For ZrHf3O8 (I-42m), which share of Hf replaced by Ti gives a mean nearest-neighbour distance of 1.9078 Å, within 0.0010 Å? I find out by running MACE-MPA-0 calculations in MACE 0.3.16. I can only run the calculations at 0, 33.3, 66.7 and 100 %, so the answer must be picked from these settings.

At 66.7 %, the first result is 1.9104 Å.
The value is above the target. With a single run I cannot tell the direction, so I try 33.3 % next and get 1.9841 Å.
Wrong direction. I therefore try 100 % on the opposite side, which gives 1.9033 Å.
Neither 66.7 % nor 100 % gives a result within the tolerance, although they are neighbours and 1.9078 Å lies between their results. There is no setting in between to try. The closest is 66.7 %, at 1.9104 Å, and a straight line between the two results suggests about 79 %.